The question for CoCuRu2 (Pmmm) is this: at which biaxial strain in the (001) plane does its in-plane stress come to 4.5 GPa, within 1.0 GPa? Calculations with MACE-MPA-0 in MACE will tell us. The only settings at which we can run the calculation are -3, -1.5, +1.5 and +3 %.

Our first run is made at -1.5 % and returns -5.5 GPa. We know that more stretching needs more tensile stress. With the current value too low, this points us toward +3 %, and the run there gives 9.1 GPa. Fitting a straight line to the last two points, we expect the target at about +1.6 %, so the next run is at +1.5 %, the nearest available setting. It yields 4.9 GPa. The result therefore lies close enough to the target of 4.5 GPa, and we stop after three runs.